Calculations with PET-OMat-S in UPET 0.3.1 are used to find the pressure that brings the mean nearest-neighbour distance of GeSn (wurtzite) to 2.6676 Å, within 0.0020 Å. Calculations are available only at the following settings: 0, 0.5, 1 and 1.5 GPa.

A first run is made at 0 GPa. It gives 2.6898 Å. The result is too high, and because pressure usually brings the atoms closer together, the next setting is 1 GPa. It yields 2.6689 Å. The value falls inside the tolerance around the target, 2.6676 Å, and the search ends.